At what pressure does the maximum zone-centre phonon frequency without LO shift of LaCu2 (P6/mmm) reach 222.1 cm⁻¹, within 1.0 cm⁻¹? Calculations with PBEsol in Quantum ESPRESSO are used to answer this. Runs can be performed only at 0, 2.5, 5, 7.5 and 10 GPa.

The search begins at 0 GPa, which gives 193.4 cm⁻¹. The search began at the end of the range. That first value was too low. So the remaining settings all lie on one side. Next comes 5 GPa, which gives 209.2 cm⁻¹. A straight line through the last two runs reaches the target at about 9.1 GPa. The nearest available setting, 10 GPa, gives 222.1 cm⁻¹. The result meets the target within the tolerance, and the search stops here, after three runs.